The aim is to find the strain along [0001] under uniaxial stress that brings the band gap of AlBSbP (P3m1) to 0.620 eV, with a tolerance of 0.007 eV. Runs were done with PBE in PySCF 2.15.1. All structures were relaxed with PBEsol before these calculations were carried out. It should be kept in mind that calculations are possible at 0, +0.8, +1.6 and +2.4 % and at no other settings.

The first run, at 0 %, gives 0.707 eV. A result that is too high at the edge of the range leaves only one direction open. Accordingly, +1.6 % was chosen next, giving 0.620 eV. This falls within the tolerance, so the search is complete after two runs.